# The band gap across crystals that contain tin and how to hit a target

The aim here is to find, among 10 crystals that contain tin, one with a band gap of 0.509 eV to within 0.040 eV. Each candidate is calculated in turn using PBEsol in VASP. For reference, the following table lists the formation energy of each candidate, taken from earlier calculations.

| candidate | structure | formation energy (eV/atom) |
|---|---|---|
| ScTaSn2O6 | Pmm2 | -2.401 |
| SnPbSO2 | I4mm | -0.914 |
| Cs2Sn2BrCl5 | Cmmm | -1.460 |
| SnPb6Te7 | R-3m | -0.362 |
| AgSn2 | I4/mmm | -0.001 |
| ZnSnAs2 | Ama2 | -0.129 |
| CdSnSbI | Pmmn | -0.180 |
| CoNiCuAgSn4 | P2/m | -0.115 |
| CsYSn2O6 | I-42m | -2.046 |
| Si7Sn | Cm | 0.083 |

For crystals that contain tin, a higher formation energy has mostly gone along with a smaller band gap in earlier results. That trend guides which candidate to try.

Starting with AgSn2, the calculation gives 0.000 eV.

Too low, so a lower formation energy is called for. The next choice is SnPb6Te7, at -0.362 eV/atom, and it yields 0.515 eV.

This crystal fits the target of 0.509 eV, which ends the search.